We determine, with PET-OMAD-S in UPET, the share of Na replaced by Li at which Na (hcp) attains a volume per atom of 19.97 Å³ to within 0.80 Å³. Calculations are available only at 0, 33.3, 83.3 and 100 %.

The first run, at 83.3 %, gives 22.93 Å³.

Too high, but the trend is not yet known. A second run at 100 % yields 20.25 Å³.

This satisfies the tolerance, and the search is complete after two runs.